The formation energy across crystals that contain scandium and the search for a target value

Goal: a formation energy of -0.5803 eV/atom, within 0.1000 eV/atom, among 14 crystals that contain scandium. Method: PBEsol in VASP 6.6.1, applied to one candidate after another. Previous calculations already give one property for each candidate. That property is the mean nearest-neighbour distance. The table shows it.

\begin{tabular}{lr}
\hline
candidate & mean nearest-neighbour distance (Å) \\
\hline
ScAlIn2O6 (P-6m2) & 2.00 \\
ErScP2O8 (I-4m2) & 1.66 \\
Sc2GaN3 (I4/mmm) & 2.15 \\
Sc4In3N7 (Cm) & 2.23 \\
KScPb2O6 (Amm2) & 2.17 \\
YSc3In2N6 (Amm2) & 2.24 \\
LaScCu2Te2O2 (P4mm) & 2.41 \\
Y2ScInN4 (R3m) & 2.33 \\
La2ScRuO6 (I4/m) & 2.10 \\
Lu2YScO6 (R3) & 2.14 \\
Sc9InSn2B3 (P-3m1) & 2.50 \\
Sc2V2NiAu (P4/mmm) & 2.70 \\
Sc6VTe2 (P-62m) & 2.83 \\
Sc3GaCu4O8 (P-3m1) & 1.89 \\
\hline
\end{tabular}

For crystals that contain scandium, mean nearest-neighbour distance and formation energy tend to rise together. A larger mean nearest-neighbour distance mostly means a higher formation energy. This trend steers the search.

The first candidate is LaScCu2Te2O2. Its formation energy comes out as -1.7889 eV/atom. Below the target, so we move to a larger mean nearest-neighbour distance. Sc6VTe2 (2.83 Å) yields -0.5714 eV/atom. This crystal is the one sought. The search took two runs.